# Locating the pressure at which Nb2C (CdI2 type) reaches a target volume per atom

The target is a volume per atom of 14.14 Å³ for Nb2C (CdI2 type), with a tolerance of 0.03 Å³. We vary the pressure and calculate each setting with r2SCAN in the unnamed plane-wave code. Only the settings 0, 3, 6 and 12 GPa can be computed, and the search is restricted to these values.

At 3 GPa, the first calculation gives 13.94 Å³. The result so far is too low, and pressure lowers the volume per atom. On that basis the search continues with 0 GPa, which returns 14.12 Å³. This is within the tolerance, so the search ends here.